The search is for a crystal among 13 crystals that contain scandium whose effective hole mass is 0.440 mₑ, within 0.050 mₑ. Candidates are calculated one at a time with r2SCAN in GPAW. Earlier calculations give the band gap of each candidate, as listed below.

| candidate | structure | band gap (eV) |
|---|---|---|
| ScAlO3 | cubic perovskite | 1.8 |
| ScAl3N4 | P3m1 | 3.4 |
| ScAl2GaN4 | P-42m | 3.5 |
| Li2ScBiS4 | C2/m | 1.8 |
| Sc2AlInN4 | P4mm | 0.6 |
| Y2ScInN4 | P4mm | 0.8 |
| Sc4AlIn3N8 | Pm | 1.6 |
| ScPtSb | half-Heusler | 0.7 |
| Y2Sc3AlN6 | Cm | 0.7 |
| MgSc2Se4 | spinel | 1.5 |
| LaScAl2O6 | P-3m1 | 4.0 |
| YSc4AlN6 | Cm | 0.7 |
| YSc2In2N5 | C2/c | 1.9 |

Among crystals that contain scandium, a larger band gap has mostly gone together with a larger effective hole mass in earlier results, and the choice of candidates follows this trend.

The first candidate is Sc4AlIn3N8, whose effective hole mass comes out as 0.506 mₑ. This is too high, so a crystal with a smaller band gap comes next: MgSc2Se4, with a band gap of 1.5 eV. It gives 0.463 mₑ. MgSc2Se4 meets the target with 0.463 mₑ, after two runs.